We want to find the biaxial strain in the (001) plane at which Ni2AsPSe6 (Cm) has a density of 5.89 g/cm³, allowing 0.02 g/cm³ either way. Each run is a calculation with LDA in CP2K. Runs are available at -3.6, -2.4, -1.2 and 0 % and at no other settings.

We start at -2.4 % and get 6.01 g/cm³.
The value so far is too high. We know that stretching a crystal usually lowers its density, so the next setting to try is -1.2 %. It gives 5.92 g/cm³.
The last step went the right way but not far enough, so we go further, to 0 %. This gives 5.84 g/cm³.
This search does not succeed. The neighbouring settings -1.2 % and 0 % give results on either side of the target of 5.89 g/cm³, but both are outside the tolerance. The closer result belongs to -1.2 %, at 5.92 g/cm³. Joining the two results with a straight line, we would expect the target at about -0.7 %.